The target is a mean nearest-neighbour distance of 1.963 Å, within 0.040 Å. There are 13 crystals that contain germanium to choose from. Each is calculated in turn with PET-OMAD-S in UPET 0.3.1. All candidates have a known mean atomic mass. The table gives these values.

```
candidate   structure  mean atomic mass (u)
VGe2Sb            R3m                 79.49
LiGe2BiO6      P4/mmm                 45.72
GePb5C4          P3m1                115.67
SiGe3O8          C2/m                 31.16
GeSnTe2            Pm                111.63
CsLaGe2O6      P4/mmm                 51.31
TaWGe4           Cmmm                109.22
TiW2Si3Ge3         Cm                 79.74
ScGeBiTe4       I-4m2                119.57
Ge2SeS3          R-3m                 53.40
Li2AgGe       Heusler                 48.59
Si4GeSn3           Pm                 67.64
Si5GeSn2          R3m                 56.31
```

For crystals that contain germanium, earlier results link the mean atomic mass and the mean nearest-neighbour distance. A higher mean atomic mass mostly means a larger mean nearest-neighbour distance. The choice of candidates follows this rule.

For ScGeBiTe4, the first candidate, the calculated mean nearest-neighbour distance is 2.904 Å.

Since the value is too high, we move to a lower mean atomic mass. The candidate is LiGe2BiO6 (45.72 u), which gives 2.014 Å.

Too high. A crystal with a lower mean atomic mass is next. SiGe3O8 has 31.16 u and gives 1.826 Å.

The screening stops here with no hit. By the guiding rule and the data so far, the mean atomic mass of the wanted crystal should lie between 31.16 u and 45.72 u. Among the untried candidates, none has a mean atomic mass in this window. The closest value came from LiGe2BiO6: 2.014 Å.